## Screening crystals of space group Pm-3m that contain bromine for a target shear modulus

We have 9 crystals of space group Pm-3m that contain bromine. We want one with a shear modulus of 5.3 GPa, give or take 0.3 GPa. Each candidate is calculated in turn, using PET-OMAD-S in UPET 0.3.1. Before we start, here is the mean nearest-neighbour distance of each candidate, taken from earlier calculations.

| candidate | mean nearest-neighbour distance (Å) |
|---|---|
| Na4BrCl3 | 2.850 |
| RbAg3Br4 | 2.989 |
| Cs3KBr4 | 3.537 |
| CuAg3Br4 | 2.796 |
| K4BrCl3 | 3.165 |
| Li4BrCl3 | 2.583 |
| LiAg3Br4 | 2.823 |
| Rb4I3Br | 3.598 |
| K4HBr3 | 3.221 |

Here a rule from crystals of space group Pm-3m that contain bromine helps. As the mean nearest-neighbour distance goes up, the shear modulus mostly goes down in these crystals. We choose accordingly. We start with Cs3KBr4. The result is 5.9 GPa. Above the target, so the next candidate should have a larger mean nearest-neighbour distance. Rb4I3Br, at 3.598 Å, gives 5.2 GPa. That is our crystal. In total we made two runs.